To find a crystal with an electron affinity of 3.67 eV, within 0.05 eV, among 11 films with (11-20) faces, we calculate the electron affinity of the candidates one by one, with PW91 in GPAW. For the structures themselves we relied on a previous relaxation with PBE.

The following table lists the band gap for each candidate, taken from earlier calculations.

| candidate | crystal structure | film | band gap (eV) |
|---|---|---|---|
| AgBiS2(11-20) | R-3m | 8.1 Å | 0.99 |
| Ge2SnTe2Se(11-20) | P3m1 | 8.4 Å | 0.72 |
| Si5Sn(11-20) | P3m1 | 4.0 Å, H-capped | 2.07 |
| SiSn(11-20) | R-3m | 4.2 Å, H-capped | 1.81 |
| Ga2SbP(11-20) | P3m1 | 6.2 Å | 0.42 |
| GaInSb2(11-20) | R3m | 11.4 Å | 0.46 |
| NaHClF(11-20) | R3m | 10.2 Å | 4.78 |
| AlGaAsN(11-20) | R3m | 7.1 Å | 0.78 |
| Al4Ga6Sb5P5(11-20) | – | 9 Å, P at the surface | 0.53 |
| MgZnTe2(11-20) | P3m1 | 6.7 Å | 2.30 |
| Cd2Si2BiAs3(11-20) | – | 8 Å, Bi at the surface | 0.23 |

Among films with (11-20) faces, a larger band gap has mostly gone with a smaller electron affinity in earlier results. We use this to decide which candidate to try.

1. First we calculate Ge2SnTe2Se(11-20) and obtain 4.11 eV.
2. The result exceeds the target. Next comes SiSn(11-20), with a larger band gap of 1.81 eV, and it gives 3.19 eV.
3. A straight line through the last two results puts the target at a band gap of about 1.24 eV. Of the remaining candidates, AgBiS2(11-20) comes nearest (0.99 eV), and it gives 3.85 eV.

After three runs, the search ends without a match. Going by the results so far and the rule we used to guide the search, the crystal we want should have a band gap between 0.99 eV and 1.81 eV. None of the untried candidates lies in that interval. The closest result was that of AgBiS2(11-20), at 3.85 eV.